## The Fermi velocity of crystals that contain magnesium and a search for a chosen value

I tried to identify which of 10 crystals that contain magnesium has a Fermi velocity matching 3.0 ×10⁵ m/s within 0.4 ×10⁵ m/s. For this I ran optB88-vdW calculations in VASP, one candidate at a time. The following table shows the volume per atom of the candidates, as known from earlier calculations.

| candidate | volume per atom (Å³) |
|---|---|
| YMg3 (Fm-3m) | 24.072 |
| Mg2Pt (antifluorite) | 20.331 |
| MgB (P6_3/mmc) | 13.332 |
| MgAu (CsCl type) | 17.821 |
| YMg (CsCl type) | 26.846 |
| MgAg (CsCl type) | 18.167 |
| MgZnTe2 (P4/mmm) | 25.447 |
| CaMg3 (Fm-3m) | 25.639 |
| MgZnSe2 (P4/mmm) | 20.101 |
| LaMg3 (Fm-3m) | 26.059 |

Among crystals that contain magnesium, a larger volume per atom mostly goes with a lower Fermi velocity, according to earlier results. This helped me decide which candidate to try. The search started with MgAu, whose Fermi velocity turned out to be 13.4 ×10⁵ m/s. Since the result was above the target, I moved to a larger volume per atom and tried YMg (26.846 Å³), which gave 2.9 ×10⁵ m/s. I took this crystal as the answer, having made two runs.